Sought: which of 11 crystals of space group P-6m2 that contain oxygen has a density of 7.961 g/cm³, within 0.100 g/cm³. The density is calculated with MACE-MPA-0 in MACE, one candidate at a time. For guidance, the already known mean atomic mass of every candidate is tabulated below.

```
candidate  mean atomic mass (u)
Ga2CuAuO4                 57.99
HfSiO4                    45.10
Sc2InCuO4                 41.53
Lu2GaInO6                 63.05
Y4P2O3                    51.73
In2CuGeO6                 46.18
La2AlBiO6                 60.98
ScTaGeO                   78.63
LuSc2AlO6                 38.79
ZnIn2GeO6                 46.36
In2CO                     64.41
```

The choice was guided by earlier results for crystals of space group P-6m2 that contain oxygen: where the mean atomic mass is higher, the density is mostly higher as well.

A first calculation, for Y4P2O3, gives 4.635 g/cm³. The value lies below the target. A higher mean atomic mass is therefore sought, and ScTaGeO, at 78.63 u, gives 9.087 g/cm³. Above target, so the next candidate has a lower mean atomic mass: Lu2GaInO6 at 63.05 u, giving 8.010 g/cm³. The crystal sought has been found.